This entry looks for a maximum zone-centre phonon frequency without LO shift of 195 cm⁻¹, to within 20 cm⁻¹, among 13 crystals of four elements, calculating one candidate at a time with WC in SIESTA 5.4.2.

The table below collects the volume per atom of each candidate, known from previous calculations.

| candidate | structure | volume per atom (Å³) |
|---|---|---|
| Sn4TeSe2S | Pmm2 | 27.60 |
| Sr3ZrTi2O9 | P-3m1 | 12.57 |
| MgZnTeSe | Pmm2 | 28.11 |
| Zn4TeSe2S | Pmm2 | 23.38 |
| CsHfTlF6 | P3m1 | 17.45 |
| CaCdPF | P4/nmm | 17.79 |
| Cu2ZnSnSe4 | I-42m | 23.39 |
| Rb2LiLuCl6 | R-3m | 27.09 |
| CuAgPdBi | F-43m | 17.77 |
| GaInCu2O4 | P-3m1 | 12.48 |
| NaGa2AgTe4 | I-4 | 32.29 |
| ZrTiSn2O6 | P4/mmm | 13.11 |
| Al2AgAsSe2 | I-4m2 | 24.23 |

Previous data on crystals of four elements link a larger volume per atom to a lower maximum zone-centre phonon frequency without LO shift in most cases, and that steers which candidate comes next.

A first calculation on MgZnTeSe returns 281 cm⁻¹.

Too high. Next is NaGa2AgTe4, which has a larger volume per atom (32.29 Å³), giving 205 cm⁻¹.

Found it. This crystal meets the tolerance after two runs.